The task is to find, among 10 crystals of four elements, one with a mean nearest-neighbour distance of 2.0214 Å, give or take 0.0300 Å. Each candidate is calculated in turn with PET-MAD-S 1.6 in UPET. The following table lists the known mean atomic mass of each candidate:

| candidate | structure | mean atomic mass (u) |
|---|---|---|
| Lu2Sc2As3P | I4/mmm | 86.9 |
| Ca3Hf3Si2C2 | P-4m2 | 73.6 |
| NaLaMoO5 | P4/nmm | 42.2 |
| LiCu4Sb2P | P4/mmm | 67.0 |
| LaNb2AgO7 | I-4m2 | 49.5 |
| Zn7Te5SeS | Cm | 86.2 |
| MgCdHg2Se4 | Pmm2 | 106.7 |
| Sr4Al3InSn4 | P3m1 | 85.1 |
| Zr2HfTiS8 | C222 | 55.4 |
| PdPtSbAs | P3m1 | 124.5 |

Past calculations on crystals of four elements point to a trend. A higher mean atomic mass mostly comes with a larger mean nearest-neighbour distance. This guides the choice of candidates.

First up is Lu2Sc2As3P, with a result of 2.7481 Å.

That is too high, so the next candidate should have a lower mean atomic mass. The choice is NaLaMoO5, whose mean atomic mass is 42.2 u. It gives 2.0484 Å.

That makes this crystal the answer. It took two runs to find it.